Calculations with r2SCAN, performed in the unnamed code for one candidate at a time, are used to find which of 8 crystals that contain tin has a band gap of 1.8 eV to within 0.1 eV. Earlier calculations provide the shortest interatomic distance for every candidate, as given in the following table.

```
candidate      structure  shortest distance (Å)
Cu2ZnSnS4            I-4                  2.299
Mg2Sn              Fm-3m                  2.928
SnSe2             rutile                  2.661
SnTe           rock salt                  3.185
CoSn              P6/mmm                  2.583
SnO2              rutile                  2.059
ZnSnP2      chalcopyrite                  2.380
Cu2ZnSnSe4           I-4                  2.411
```

The choice of candidates is guided by earlier results for crystals that contain tin, in which a larger shortest interatomic distance mostly accompanies a smaller band gap.

The first candidate is Mg2Sn, with a calculated band gap of 0.2 eV. The value is below the target. A smaller shortest interatomic distance is therefore sought, and SnO2 (2.059 Å) is calculated next, giving 1.8 eV. This result matches the target within the tolerance, so the crystal is the one being looked for. The search required two runs.